## Finding the share of Na replaced by K that gives Na2S (antifluorite) the wanted lattice parameter a

Here we search for the share of Na replaced by K that gives Na2S (antifluorite) a lattice parameter a of 6.42 Å, within 0.04 Å. Each run is a calculation with LDA in CP2K. The available settings are 0, 37.5, 62.5, 87.5 and 100 %, and runs can only be done at these values.

At 62.5 %, the first calculation gives 6.95 Å.

Since the value is too high and we do not yet know which way to go, we add a run at 37.5 %, which gives 6.74 Å.

Since the last step helped but fell short, the next run goes further, to 0 %. It gives 6.40 Å.

This falls within the tolerance, so the search is finished.